## The shear strain between [001] and [110] at which Pb2SeS (P4/mmm) reaches a target minimum direct gap

We search for the shear strain between [001] and [110] that sets the minimum direct gap of Pb2SeS (P4/mmm) to 0.61 eV within 0.01 eV. Each run uses HSE06 in the unnamed plane-wave code. Calculations are available only at 0, +1.5, +3 and +4.5 %.

We start at 0 %. This gives 0.69 eV.

The first run used a setting at one end of the range and gave a value that is too high. Only settings on one side remain. The next run therefore uses +3 %, which gives 0.62 eV. This is within the tolerance, so no further run is needed.